Among 12 crystals that contain calcium, one with a formation energy of −0.5130 eV/atom (tolerance 0.1000 eV/atom) is sought. Each candidate is calculated in turn at the revTPSS level in VASP. Values of volume per atom for each candidate, from earlier calculations, are listed below.

```
candidate   structure  volume per atom (Å³)
CaGe2            R-3m                 23.35
Ca3Ga           Fm-3m                 30.04
CaAgAs          P-62m                 21.06
SrCaO2         P4/mmm                 15.78
CaBr2        fluorite                 30.44
Ca2Ta2O7        Fd-3m                 13.10
Ca3P2O8          R-3m                 11.52
SrCaMg4Sb4       C2/m                 29.40
CaGe2            Cmmm                 22.93
CaSnPb2        P4/mmm                 28.19
Ca2MgP2O8        R-3m                 11.07
Ca2TaAlO6      P4/mmm                 11.72
```

The selection uses a trend from earlier results for crystals that contain calcium: where the volume per atom is larger, the formation energy is mostly higher.

Starting with Ca3Ga, the result is −0.1025 eV/atom. Since the value is above the target, CaSnPb2 is chosen next for its smaller volume per atom of 28.19 Å³. It yields −0.4047 eV/atom. Above target. Next is CaGe2 (R-3m), with a smaller volume per atom (23.35 Å³). Result: −0.5552 eV/atom. The crystal therefore matches the target, and no further candidates are needed.